## Finding the biaxial strain in the (0001) plane at which GaInS2 (R3m) reaches a target mean nearest-neighbour distance

Question: at which biaxial strain in the (0001) plane does the mean nearest-neighbour distance of GaInS2 (R3m) reach 2.465 Å, within 0.002 Å? Calculations with PBE+D3(BJ) in GPAW 26.7.0 answer it. Runs are possible only at -2, -1, 0, +1 and +2 %.

We start at 0 % and get 2.445 Å.

The value so far is too low. Since stretching a crystal usually moves its atoms apart, the next run uses +1 %. It gives 2.455 Å.

A straight line through the last two runs reaches the target near +2.0 %. The nearest available setting is +2 %, which gives 2.464 Å.

This meets the target of 2.465 Å within the tolerance, and the search stops.